This search finds the pressure that brings the minimum direct gap of NaBH4O4 (P2_1/c) to 5.25 eV, with a tolerance of 0.01 eV. All runs were done with PBE+D3 in CP2K. Before these calculations, all structures had been relaxed with PBE+D3(BJ). For this question, the choice is limited to 0, 0.5, 1 and 2 GPa, since those are the only settings at which runs are possible.

At 0.5 GPa, the result is 5.19 eV. Since the value is too low and one run says nothing about direction, we add a run at 1 GPa, which yields 5.25 eV. That result is close enough to the target, and the search ends.